Finding the pressure at which IrO2 (rutile) reaches a target volume per atom

The aim is to find the pressure at which the volume per atom of IrO2 (rutile) equals 10.41 Å³ to within 0.02 Å³. I use PBEsol calculations carried out with VASP. Only the settings 0, 3, 6, 9 and 12 GPa could be computed, so the answer has to be chosen from among them.

The initial run at 3 GPa gives a value of 10.50 Å³. At this point my result was too high. It is known that pressure lowers the volume per atom, so the next setting I chose was 9 GPa, and it yielded 10.31 Å³. A straight line through the last two runs reaches the target at about 5.8 GPa. The nearest available setting is 6 GPa, which gives 10.40 Å³. The result agrees with 10.41 Å³ within the tolerance, which concluded the search. In total I made three runs.